# Which of the crystals of two elements has the wanted elastic constant C12

Which of the 13 crystals of two elements has an elastic constant C12 of 129.2 GPa, within 4.0 GPa? We calculate the elastic constant C12 of one candidate after another with MACE-MPA-0 in MACE 0.3.16.

Each candidate has already had its volume per atom calculated, and these earlier results are summarised below.

```
candidate     structure  volume per atom (Å³)
Cd2Pt      antifluorite                  22.3
Ge9Pb               R3m                  25.0
VGa2             P6_222                  15.0
Si3Sn             P-4m2                  24.0
Sb7As               R3m                  31.2
Al2Ir          I4_1/amd                  15.8
HgSn2          fluorite                  29.8
CaC2             I4/mmm                  16.4
YN            rock salt                  14.8
Mn2W           P6_3/mmc                  12.5
CuIr2            I4/mmm                  13.8
Co5Cu             P-3m1                  11.1
CuO            P4_2/mmc                  11.2
```

Earlier results for crystals of two elements show that those with a larger volume per atom mostly have a lower elastic constant C12, and we use this to guide the choice of the next candidate.

1. We start with CuO and obtain an elastic constant C12 of 73.0 GPa.
2. The value is too low. A smaller volume per atom should help, so we take Co5Cu, whose volume per atom is 11.1 Å³, and obtain 132.3 GPa.

We have therefore found the crystal in question and can stop here.